The aim is to find, among 11 crystals that contain manganese, a crystal whose formation energy is -0.56 eV/atom within 0.09 eV/atom. We calculate one candidate after another, using PBEsol in VASP.

For each candidate, the mean nearest-neighbour distance is available from previous calculations and is listed below.

| candidate | structure | mean nearest-neighbour distance (Å) |
|---|---|---|
| MnBe3Se4 | P-43m | 2.2774 |
| Na2Ta3MnO8 | R3m | 2.0465 |
| Mn3Ga2Co3 | P-4m2 | 2.5070 |
| MnFeNi | P3m1 | 2.3684 |
| MnSe | rock salt | 2.6174 |
| Na3MnPCO7 | P2_1/m | 1.6914 |
| MnFePt6 | I4/mmm | 2.7285 |
| Sc4MnZnSe8 | F-43m | 2.5227 |
| Ti2MnFeO6 | R3 | 1.9252 |
| Mn2ZnO4 | I4_1/amd | 1.9220 |
| ErMnCoSi2 | I-4m2 | 2.4266 |

Previous results for crystals that contain manganese point to a simple trend, in which those with a larger mean nearest-neighbour distance mostly also have a higher formation energy. The choice of candidates follows this trend. Our first choice is Na3MnPCO7. Its formation energy is -1.98 eV/atom. To bring the result up, we choose MnBe3Se4, whose mean nearest-neighbour distance is larger at 2.2774 Å. The calculation gives -0.61 eV/atom. So this is the crystal in question, and no further candidates need to be checked.